The aim of this numerical experiment is to find, among 8 crystals of space group I4/mmm that contain silver, one whose elastic constant C11 is 153 GPa within 3 GPa. The elastic constant C11 is calculated with SevenNet-0 in SevenNet, one candidate at a time.

Earlier calculations provide the formation energy for every candidate, and these values are collected in the table below.

| candidate | formation energy (eV/atom) |
|---|---|
| Cu4Ag5 | 0.09 |
| NiCu2Ag | 0.14 |
| LiAgS | −0.69 |
| LiAgO | −1.04 |
| Ag5Hg4 | 0.06 |
| Cd4Ag5 | −0.06 |
| Ag5Au4 | −0.05 |
| Mg2Ag | −0.16 |

For crystals of space group I4/mmm that contain silver, earlier results indicate that a higher formation energy mostly comes with a higher elastic constant C11, so the next candidate is picked accordingly.

For LiAgS, with which the search opens, the result is 46 GPa. The result is below the target, so we continue with NiCu2Ag, a candidate with a higher formation energy (0.14 eV/atom), and obtain 152 GPa. That agrees with the target of 153 GPa closely enough, so this is the crystal in question, and the search stops.